This search looks among 8 crystals of space group P-43m for a band gap of 0.93 eV within 0.09 eV. Each candidate is calculated in turn with AM05 in Elk. As input, the calculations used structures previously relaxed with PBEsol. Below, each candidate is listed with its known mean atomic mass.

```
candidate  mean atomic mass (u)
Cd4Se3S                    89.8
Be4TeS3                    32.5
Na5Li3O4                   16.6
Cd4SeS3                    78.1
Be4Te3S                    56.4
Si5Ge3                     44.8
Ca4Cl5F3                   32.9
Ge3C5                      34.7
```

Guiding the choice is a rule from earlier results for crystals of space group P-43m: as mean atomic mass rises, band gap mostly falls.

The search begins with Be4Te3S, which gives 1.76 eV. Too high. Next is Cd4SeS3, whose mean atomic mass of 78.1 u is higher, with a result of 0.95 eV. This crystal is the one that was looked for, and the search ends here.